The search covers 9 crystals that contain yttrium and stops at one whose effective hole mass is 0.8 mₑ, within 0.1 mₑ. Calculations use LDA in CP2K, one candidate per run. The table below collects the minimum direct gap of all candidates, as obtained in earlier calculations.

```
candidate         structure  minimum direct gap (eV)
YScB2O6                 R-3                    4.615
YScInN3                I4mm                    0.491
YScGaN3                  Cm                    1.813
YAlO3      cubic perovskite                    3.414
Y2Ge2O5               P-3m1                    0.772
YAlN2                  R-3m                    1.948
Y2InN3               I4/mmm                    0.602
YScN2                 P-4m2                    1.906
Y2ScInN4               P2/m                    0.635
```

Among crystals that contain yttrium, a larger minimum direct gap mostly goes with a larger effective hole mass, according to earlier results. This guides the choice of candidates. The search starts with YScB2O6, which gives 1.5 mₑ. With the value too high, YAlN2 follows, with a smaller minimum direct gap of 1.948 eV. It yields 0.5 mₑ. With the value too low, YAlO3 follows, with a larger minimum direct gap of 3.414 eV. It yields 0.7 mₑ. That is within the tolerance, which ends the search with this crystal.